### HfB2 (P6/mmm): adjusting strain along [0001] under uniaxial stress to reach a required minimum optical phonon frequency

In this example, runs with PBEsol in VASP are made at different settings of strain along [0001] under uniaxial stress until the minimum optical phonon frequency of HfB2 (P6/mmm) lies within 2.00 cm⁻¹ of 468.93 cm⁻¹. The setting can take only the values -3, -1.5, 0, +1.5 and +3 %, and each run uses one of these.

At −1.5 %, the starting point, the result is 462.02 cm⁻¹. This is too low. One run does not show which direction to take, so a second run is made at +1.5 %, giving 440.90 cm⁻¹. A linear estimate gives about −2.5 %. The next run uses the nearest available setting, −3 %, and yields 472.80 cm⁻¹. Neither −3 % nor −1.5 % gives a result within the tolerance, although these neighbouring settings bracket the target of 468.93 cm⁻¹. Of the two, −3 % is closer, with 472.80 cm⁻¹. Interpolating linearly between them gives about −2.5 % for the target.